## Finding the biaxial strain in the (0001) plane that gives GaInAsP (R3m) a chosen mean nearest-neighbour distance

For GaInAsP (R3m), a mean nearest-neighbour distance of 2.506 Å is targeted, with a tolerance of 0.001 Å. The biaxial strain in the (0001) plane is varied, and each setting is calculated with PET-OMat-S in UPET 0.3.1. The calculations are available only at the following settings: -1, -0.5, 0, +0.5 and +1 %.

Starting at 0 %, the calculation returns 2.510 Å.

The last result was too high. The correction follows from the fact that stretching a crystal usually moves its atoms apart. The next run was made at -1 %. This gave 2.501 Å.

A linear estimate from the last two results points to about -0.44 %. The run at -0.5 %, the closest available setting, gives 2.506 Å.

This value is within the tolerance. The search ends after three runs.